### Locating the pressure at which InNi2Sb (P2_1) reaches a set lattice parameter c

The aim is to find the pressure at which InNi2Sb (P2_1) has a lattice parameter c of 5.128 Å, to within 0.010 Å. Calculations use MACE-MPA-0 in MACE. We can run the calculation at 0, 3, 6, 9 and 12 GPa, but not at any other setting.

The search begins at 0 GPa, which gives 5.314 Å. The value so far is too high. Since pressure usually shortens the lattice parameters, the next run moves to 3 GPa. It gives 5.171 Å. The value moved toward the target without reaching it. At 6 GPa, further on, the result is 5.124 Å. This meets the target: at 6 GPa the value is 5.124 Å, after three runs. The runs suggest that exactly 5.128 Å corresponds to about 5.74 GPa.